**Search for a target longitudinal speed of sound in a set of crystals of space group Cm**

Among 11 crystals of space group Cm, a crystal with a longitudinal speed of sound of 4.77 km/s, within 0.10 km/s, is sought. The candidates are calculated individually with SevenNet-l3i5 in SevenNet.

The mean nearest-neighbour distance of each candidate is known from earlier calculations and is listed below.

| candidate | mean nearest-neighbour distance (Å) |
|---|---|
| MnFe2Ni2Pd | 2.44 |
| W3GeSn2O15 | 1.93 |
| AlGa2InSb3As | 2.62 |
| W3Si5Ge | 2.62 |
| ZrSi5Ge6 | 2.43 |
| CaZn4CdO6 | 2.03 |
| ZnCdHg4Te3Se3 | 2.71 |
| YScGa4N6 | 2.00 |
| La4B2NO4 | 1.93 |
| Lu2AlGaO6 | 1.94 |
| Cd6Te3Se2S | 2.70 |

Among crystals of space group Cm, a larger mean nearest-neighbour distance has in earlier results mostly gone together with a lower longitudinal speed of sound. The search makes use of this tendency.

1. The search starts with ZnCdHg4Te3Se3, and the result is 2.80 km/s.
2. Being too low, the last result points to a smaller mean nearest-neighbour distance. CaZn4CdO6, with 2.03 Å, is calculated next and gives 5.33 km/s.
3. The value lies above the target. Moving to a larger mean nearest-neighbour distance, the next choice is ZrSi5Ge6 (mean nearest-neighbour distance: 2.43 Å), with the result 4.82 km/s.

Since the value is sufficiently close to the target of 4.77 km/s, this is the crystal that was being looked for. The search required three runs.